### Finding the share of Ir replaced by Ag that gives Mn3IrN (Pm-3m) a wanted net spin moment per atom

Calculations with PBE+rVV10L in VASP are used to determine the share of Ir replaced by Ag at which the net spin moment per atom of Mn3IrN (Pm-3m) comes to 1.92 μB, within a tolerance of 0.01 μB. It should be kept in mind that the geometries come from a prior relaxation with PBE. The calculations, however, can only be carried out at 0, 33.3, 66.7 and 100 %, and at no other settings.

The search opens with a run at 100 %, and the result is 1.99 μB. An extreme setting was used for the first run, and the value it produced is too high. This leaves settings on one side only, and the natural next step is 33.3 %. That run gives 1.84 μB. The linear estimate based on the two most recent runs is about 69 %. Since 66.7 % is the nearest setting available, we calculate there and find 1.93 μB. Since this is within the tolerance, no further runs are needed, and the search ends after three runs.